Which of 14 films with (11-20) faces has an ionisation energy of 4.93 eV, within 0.07 eV? We calculate the ionisation energy with PBE in GPAW with local orbitals, one candidate at a time. First, the band gap of every candidate. Earlier calculations give these values:

| candidate | crystal structure | film | band gap (eV) |
|---|---|---|---|
| Si3Ge2SnC2(11-20) | P3m1 | 3.6 Å | 0.726 |
| GaAuTeS(11-20) | R3m | 6.4 Å | 0.476 |
| SiGe2Sn(11-20) | R3m | 4.2 Å, H-capped | 1.889 |
| AlBAs2(11-20) | R3m | 9.3 Å | 0.456 |
| TaSiC2(11-20) | R3m | 6.4 Å | 0.172 |
| GeSnSe2(11-20) | R3m | 4.1 Å | 1.106 |
| LiGaS2(11-20) | R3m | 7.2 Å | 3.103 |
| BeCdHgTe3(11-20) | P3m1 | 6.7 Å | 1.415 |
| MgCdSeS(11-20) | P3m1 | 8.4 Å | 2.141 |
| GeSnTeS(11-20) | R3m | 4.2 Å | 1.089 |
| AlBN2(11-20) | R3m | 8.6 Å | 2.383 |
| SrPbCl4(11-20) | R-3m | 10.0 Å | 4.065 |
| MgPbTeSe(11-20) | R3m | 8.5 Å | 1.554 |
| Pb2SeS(11-20) | R-3m | 4.3 Å | 1.656 |

To choose, we use what earlier results show for films with (11-20) faces. Those with a larger band gap mostly have a higher ionisation energy as well.

We start with Si3Ge2SnC2(11-20). The result is 4.58 eV.

This is too low, so we go to a crystal with a larger band gap. That is GeSnSe2(11-20), with 1.106 eV. Its result is 4.70 eV.

A linear estimate through the last two points gives a band gap of about 1.834 eV. Among the remaining crystals, SiGe2Sn(11-20) is nearest (1.889 eV). We get 4.91 eV.

It meets the target within the tolerance. We have found our crystal.